For Mn6PdIr (P-6m2), we search for the strain along [0001] under uniaxial stress that yields a uniaxial stress of 6.72 GPa, allowing a deviation of 0.70 GPa. Each trial is a calculation with PBE in Quantum ESPRESSO 7.5. A run is possible at each of -1.6, -0.8, +0.8 and +1.6 %, and these are the only settings we can use.

A first calculation at -1.6 % returns -7.50 GPa. The result up to this point is too low. It is known that more stretching needs more tensile stress, so the setting has to be shifted accordingly, and with -0.8 % the calculation gives -3.69 GPa.

If the last two results are joined by a straight line, the target falls at about +1.39 %. The closest setting on offer is +1.6 %, which gives 7.18 GPa. With this result inside the tolerance, the search stops, having taken three runs in total.